In this section, 11 crystals of space group I4/mmm were searched for one with a maximum zone-centre phonon frequency without LO shift of 240.34 cm⁻¹ to within 10.00 cm⁻¹. The runs were made one after another with rev-vdW-DF2 in CP2K. Values of the mean nearest-neighbour distance, known for each candidate from earlier work, are given in the table below.

| candidate | mean nearest-neighbour distance (Å) |
|---|---|
| TaGe2 | 2.780 |
| Cs2CdSnBr2Cl4 | 2.925 |
| Pt2W | 2.745 |
| BaPd2P2 | 2.648 |
| Sn5Te4Se | 3.149 |
| MoSi2 | 2.608 |
| V2W | 2.625 |
| AlAu2 | 2.746 |
| Hg5Te4Se | 2.970 |
| Cd5Te4Se | 2.955 |
| Sr2ZnP2 | 2.545 |

In choosing among the candidates, use was made of earlier results for crystals of space group I4/mmm: those with a larger mean nearest-neighbour distance had mostly shown a lower maximum zone-centre phonon frequency without LO shift.

A first calculation, for Pt2W, gave a maximum zone-centre phonon frequency without LO shift of 178.41 cm⁻¹. This was too low, so a crystal with a smaller mean nearest-neighbour distance was taken next: V2W, whose mean nearest-neighbour distance was 2.625 Å. It gave 282.71 cm⁻¹. A linear estimate from the last two results placed the target near a mean nearest-neighbour distance of 2.674 Å. The closest remaining candidate was BaPd2P2, with 2.648 Å, which gave 246.46 cm⁻¹. The search ended with BaPd2P2, whose value of 246.46 cm⁻¹ was close enough to 240.34 cm⁻¹.